Target: mean nearest-neighbour distance of In2S3 (R-3c) equal to 2.5956 Å (tolerance 0.0004 Å). Varied: biaxial strain in the (11-20) plane. Method: PET-OMat-S, UPET. Calculations are available only at -1.5, 0, +1.5 and +3 %.

The first run, at 0 %, gives 2.5943 Å. The current value is too low. Since stretching a crystal usually moves its atoms apart, the next setting is +3 %, which gives 2.5958 Å. This value meets the target within the tolerance, and the search is finished after two runs.